Matching a prescribed refractive index within crystals of space group P-3m1

This section identifies which of 15 crystals of space group P-3m1 has a refractive index of 2.8, within 0.1. The refractive index is calculated for one candidate at a time with PBE in VASP 6.6.1.

Earlier calculations give the minimum direct gap of each candidate, as listed in the following table.

```
candidate   minimum direct gap (eV)
CsAg3O2                       1.476
CsNaI2                        3.536
SrMg2N2                       1.700
CsKI2                         3.764
Mg2ZnO3                       2.981
Ba3CaNb2O9                    2.947
Cs3Sb2I9                      1.566
YAl2N3                        1.466
CsLiI2                        3.501
CsInI2                        2.558
NaLiNb2O4                     1.627
CaBe2As2                      1.359
CsCu3O2                       1.470
Sr2CaO3                       3.524
La2O3                         3.975
```

For crystals of space group P-3m1, previous results show a lower refractive index in most cases where the minimum direct gap is larger. This relation directs the search.

The search begins with CsLiI2, whose refractive index comes out as 1.8. The value lies below the target. The search therefore moves to YAl2N3, with a smaller minimum direct gap of 1.466 eV, and obtains 2.8. This crystal thus meets the target of 2.8 within the tolerance and ends the search after two runs.